Screening crystals that contain gallium for a target band gap

This memo tracks a search over 15 crystals that contain gallium. Target band gap: 1.592 eV, within 0.070 eV. Runs use PBE+D3(BJ) in CP2K, one crystal at a time.

The table lists the volume per atom for each candidate, from earlier calculations.

| candidate | volume per atom (Å³) |
|---|---|
| Al3GaP4 (P-43m) | 20.32 |
| LiGaTe2 (I-42d) | 28.98 |
| Ga5As3P2 (Imm2) | 21.96 |
| Ga2In2Bi3As (R3m) | 33.09 |
| AlGaTeSe2 (R3m) | 23.05 |
| Ga4SbAs3 (P-43m) | 24.62 |
| AlGa2As3 (C222) | 23.02 |
| GaTlTeSe (P-6m2) | 30.28 |
| GaTlGe2Te2 (R3m) | 29.98 |
| Al3Ga2BiAs4 (R3m) | 24.67 |
| AlGa3P4 (Pmm2) | 20.30 |
| Ga2InP3 (P3m1) | 22.08 |
| GaInTe3 (P6_3/mmc) | 32.13 |
| Ga4As3P (Cm) | 22.28 |
| Al2GaAs3 (P3m1) | 22.84 |

Earlier results on crystals that contain gallium are used here. In that group, the band gap is mostly smaller where the volume per atom is larger. Run 1 is AlGaTeSe2. The band gap comes out at 0.000 eV. The result is below target. We move to a smaller volume per atom and pick AlGa3P4 (20.30 Å³). Result: 1.642 eV. This is the crystal in question, and the search is done.